Target: a minimum direct gap of 1.7 eV within 0.2 eV, among 10 crystals that contain aluminium. Each candidate was calculated individually with G0W0@PBE using VASP 6.6.1. The structures used in these calculations had previously been relaxed with PBEsol.

For all candidates, the mean atomic mass is already known and is given in the following table.

```
candidate   structure  mean atomic mass (u)
LiAlH4         I4_1/a                     6
Al3P2N          I-4m2                    26
Al4AsP3         I-42m                    34
YSc2AlN4         P2/m                    33
AlGaO3           P2_1                    29
ScAlGa2N4          Pm                    33
Al5GaN6          P31m                    24
Al5InAs6         Pmm2                    58
AlGaIn2As4         Cm                    78
Al2InN3         I-4m2                    35
```

Earlier results for crystals that contain aluminium show that those with a higher mean atomic mass mostly have a smaller minimum direct gap. This trend guided the choice of candidates.

The first candidate is AlGaIn2As4, with a minimum direct gap of 1.0 eV. Since the value falls short of the target, Al5InAs6 was taken next because of its lower mean atomic mass of 58 u. The result is 1.8 eV. This crystal is the one sought, and the search ends after two runs.